# Selection from crystals that contain sodium on the basis of band gap

The aim was to find which of 12 crystals that contain sodium has a band gap of 1.550 eV to within 0.100 eV. Candidates were calculated one after another with GPAW at the rSCAN level. All calculations were performed on geometries previously relaxed with PBEsol.

The following table gives the known mean atomic mass for each candidate.

| candidate | mean atomic mass (u) |
|---|---|
| Na2SiO3 (Cmc2_1) | 20 |
| Na3BS3 (C2/c) | 25 |
| CsNaPb2Br6 (P4/mmm) | 105 |
| NaLiSi4N6 (Cm) | 19 |
| NaBiSe2 (R3m) | 97 |
| Na3CaYSe4 (P-43m) | 57 |
| NaAgF2 (R-3m) | 42 |
| NaNO3 (R-3c) | 17 |
| Na2Te (antifluorite) | 58 |
| NaTaN2 (R-3m) | 58 |
| NaLiN2O6 (R-3) | 15 |
| NaGaGe2O6 (C2/c) | 33 |

Among crystals that contain sodium, a higher mean atomic mass has been found in earlier results to go mostly with a smaller band gap, and the selection was guided accordingly.

The calculation for Na2SiO3, chosen as the first candidate, yielded 4.539 eV.

The value being above the target, the next candidate was NaBiSe2, which has a higher mean atomic mass (97 u). It gave 1.452 eV.

This crystal matches the target of 1.550 eV within the tolerance and was accordingly taken as the result of the search.